Calculations with AM05 in SIESTA 5.4.2 are made one candidate at a time, to find which of 12 crystals of space group P3m1 has a band gap of 1.06 eV, within 0.10 eV. The structures themselves come from an earlier relaxation with PBE. The mean atomic mass of every candidate is already known and is listed below.

| candidate | mean atomic mass (u) |
|---|---|
| SiGe3 | 61.49 |
| TiSi3C4 | 22.52 |
| ZrSiC2 | 35.83 |
| Li3LaSeC | 41.79 |
| MgZn5O6 | 37.27 |
| Sc3AlGa2N6 | 32.11 |
| Zr3Mo3CN5 | 53.63 |
| Hf3Mo3CN5 | 75.45 |
| AlGaBN3 | 24.92 |
| Al2GaP3 | 36.10 |
| Ti3Mo3CN5 | 42.79 |
| In2Cu9Au | 83.21 |

Guided by earlier results for crystals of space group P3m1, the search relies on the finding that those with a higher mean atomic mass mostly show a smaller band gap.

A calculation for Al2GaP3 opens the search and yields 1.52 eV.

Since the value is above the target, Ti3Mo3CN5 follows, its mean atomic mass of 42.79 u being higher. It returns 0.00 eV.

Going by a straight line through the last two results, the target should sit at a mean atomic mass of about 38.12 u. Next comes MgZn5O6 (37.27 u), giving 1.16 eV.

Done: MgZn5O6 gives 1.16 eV, which meets the target after three runs.